## Finding the share of As replaced by P at which InAs (zinc blende) reaches the wanted density

This report tracks a search for the share of As replaced by P that brings the density of InAs (zinc blende) to 5.14 g/cm³ within 0.04 g/cm³, using r2SCAN in the unnamed plane-wave code. Runs are possible only at 0, 25, 50, 75 and 100 %.

Starting at 0 % gives 5.53 g/cm³. Since the first run, at an extreme setting, came out too high, settings on only one side are left. Next: 25 %, giving 5.34 g/cm³. A straight line through the last two results meets the target at about 51 %, so we run at the nearest available setting, 50 %, and get 5.14 g/cm³. This is close enough to the target, and the search ends after three runs.

Runs to date, in order of execution:

```
share replaced (%)  density (g/cm³)
0                              5.53
25                             5.34
50                             5.14
```